# Which of the crystals that contain sulfur has the wanted effective hole mass?

Which of 11 crystals that contain sulfur has an effective hole mass of 0.433 mₑ, within 0.020 mₑ? To answer this, we calculate the effective hole mass with PBEsol+D3(BJ) in SIESTA, one candidate at a time.

We begin with what is already known. Earlier calculations provide the band gap for every candidate, and these values are collected here.

| candidate | band gap (eV) |
|---|---|
| SnS2 (Fd-3m) | 0.850 |
| Cd4TeSeS2 (Cm) | 0.564 |
| Li2CdSnS4 (I-42m) | 1.907 |
| Mg5SeS4 (I-4m2) | 3.014 |
| Zn6Cd2SeS7 (Cm) | 1.689 |
| Zn3HgSe2S2 (Pmm2) | 0.861 |
| CaS (rock salt) | 2.078 |
| Ca4Bi2S (I4/mmm) | 0.618 |
| In2SeS (P-3m1) | 0.580 |
| In4Se3S (P3m1) | 0.450 |
| LiCuS (half-Heusler) | 1.218 |

Since earlier results for crystals that contain sulfur show that a larger band gap mostly goes with a larger effective hole mass, we can use the band gap to guide the choice.

First we calculate In4Se3S and obtain 0.134 mₑ.

That is too low, so the next candidate should have a larger band gap: LiCuS, at 1.218 eV. It gives 0.443 mₑ.

LiCuS meets the target with 0.443 mₑ. The search took two runs.